Finding the biaxial strain in the (0001) plane that gives Ge7Sn (P3m1) the wanted mean nearest-neighbour distance

Using PBEsol in VASP 6.6.1, we look for the biaxial strain in the (0001) plane at which Ge7Sn (P3m1) reaches a mean nearest-neighbour distance of 2.463 Å, allowing 0.002 Å either way. Only a fixed set of settings is available for runs, namely -1.5, 0, +1.5 and +3 %.

At 0 %, the first calculation gives 2.476 Å.

So far the result is too high. The physics helps here: stretching a crystal usually moves its atoms apart. Following that, we go to −1.5 %, which gives 2.463 Å. The target of 2.463 Å is met within the tolerance, and the search ends here.